# Finding the strain along [010] under uniaxial stress that gives W4Se5S3 (Cm) the wanted transverse strain

Let's find which strain along [010] under uniaxial stress brings the transverse strain of W4Se5S3 (Cm) to 0.292 %, within 0.030 %. The calculations use rev-vdW-DF2 in VASP. We can only run the calculation at a fixed set of settings, namely -1.5, -0.75, +0.75 and +1.5 %.

We start at +1.5 % and get -0.287 %.

The current value is too low. It is known that a crystal that is stretched in one direction usually shrinks across it. Following that, the next setting is +0.75 %, with a result of -0.139 %.

A straight line through the last two results hits the target at roughly -1.43 %. The nearest setting to that is -1.5 %, which gives 0.280 %.

So the result falls within the tolerance, and the search is finished after three runs.